This search varies the pressure for ZnGeB4 (Pmmm). The target is a mean nearest-neighbour distance of 1.9760 Å, give or take 0.0020 Å. The calculations use PET-OMat-S in UPET. Runs are possible only at 0, 3, 6 and 9 GPa.

At 0 GPa, the first run yields 2.0137 Å. The current value is too high. The next setting follows from physics, because pressure usually brings the atoms closer together. We choose 3 GPa. It yields 2.0007 Å. A linear estimate from the last two runs points to about 8.7 GPa. We run at 9 GPa, the closest setting available. The result is 1.9765 Å. This result meets the target. The search stops after three runs.